We searched 12 crystals of four elements for a crystal whose band gap equals 2.38 eV to within 0.09 eV, calculating one candidate at a time with r2SCAN in VASP. Previously calculated values of the formation energy for the candidates are summarised below.

```
candidate    structure  formation energy (eV/atom)
Al3Ga2Sb4As       Imm2                      −0.297
Zn2GaAgS4       Pmn2_1                      −0.803
LuScSi2O7         C2/c                      −3.489
Al3BP2N2         P-4m2                      −0.908
HfTa2NbC4         C2/m                      −0.858
ZnCd2HgS4           P1                      −0.676
Li8SnPbO8         Amm2                      −1.932
TiTaW5Mo           R3m                      −0.060
Ta5Ge3PbC3        P3m1                       0.181
Sc2Al2InN5        C2/c                      −1.342
Ga2CuPS2         I-4m2                      −0.636
HfTaWN3           P3m1                      −0.923
```

The choice was guided by earlier results for crystals of four elements, in which a higher formation energy mostly went with a smaller band gap.

1. The initial candidate, Al3BP2N2, gave a band gap of 0.70 eV.
2. The next candidate, Li8SnPbO8, was chosen for its lower formation energy of −1.932 eV/atom, because the previous value was too low. It gave 2.35 eV.

This value agreed with the target of 2.38 eV within the tolerance, and the crystal was taken as the one sought.